This part of the data set asks at which pressure the lattice parameter a of Cu6SeS5 (P3m1) reaches 3.7721 Å, within 0.0040 Å. The answer comes from calculations with PBE in the unnamed plane-wave code. Calculations exist at 0, 1.5, 3 and 4.5 GPa. Settings in between were not run.

The search starts at 0 GPa, where the result is 3.8306 Å. At this point the value is too high. The search continues on the side given by the fact that pressure usually shortens the lattice parameters, which leads to 1.5 GPa and a result of 3.8076 Å. Following a straight line through the two most recent runs, the target would be met at roughly 3.8 GPa. At 4.5 GPa, the nearest setting, the result is 3.7641 Å. With the target somewhere between the results at 1.5 GPa and 4.5 GPa, the next setting is 3 GPa, and the result is 3.7856 Å. Between the neighbouring settings 3 GPa and 4.5 GPa, the result passes through the target of 3.7721 Å. Neither of the two results is within the tolerance, however, so no setting is accepted. The closest result comes from 4.5 GPa and is 3.7641 Å. A linear estimate places the target at about 3.9 GPa.